### Picking one of the crystals that contain tellurium by its band gap

Out of 11 crystals that contain tellurium, which has a band gap of 2.290 eV, within 0.090 eV? I computed candidates one after another with HSE06 in VASP. The structures were relaxed with PBEsol beforehand. For all candidates the mean atomic mass is known already:

| candidate | structure | mean atomic mass (u) |
|---|---|---|
| KAgTe | P4/nmm | 91.5 |
| Pb3TeSeS | I4mm | 143.4 |
| MgZnHg3Te5 | Imm2 | 132.9 |
| Na2Te | antifluorite | 57.9 |
| CdSnTeSe | P4mm | 109.4 |
| NaAuTe | P6_3/mmc | 115.9 |
| ZnCd3Te4 | P-43m | 114.1 |
| MgCdTe2 | P-4m2 | 98.0 |
| Hg4TeSeS2 | P3m1 | 134.1 |
| Hg4TeSe3 | P3m1 | 145.9 |
| MgGa2Te3Se | P1 | 89.4 |

The choice uses a trend from earlier results for crystals that contain tellurium: where the mean atomic mass is higher, the band gap is mostly smaller.

CdSnTeSe goes first and gives a band gap of 0.000 eV. Fell short. Next, Na2Te, whose mean atomic mass is lower at 57.9 u, gives 2.882 eV. Since the value is too high, the next candidate is MgGa2Te3Se, whose mean atomic mass is higher (89.4 u). Result: 2.264 eV. So this one matches 2.290 eV, and the search ends here.